At which share of Cd replaced by Zn does the maximum atomic spin moment of MnCdTe2 (P312) come to 4.195 μB, within 0.007 μB? I answered this with calculations using PBE in GPAW with local orbitals. Only 0, 33.3, 66.7 and 100 % can be used as settings.

I started at 66.7 %, which gives 4.076 μB.

The first result lies below the target. To find out which way to go, I made a second run at 0 % and obtained 4.213 μB.

With the target between the values at 0 % and 66.7 %, I chose 33.3 %, which lies between these settings, and obtained 4.195 μB.

The value is within the tolerance, so the search was complete after three runs.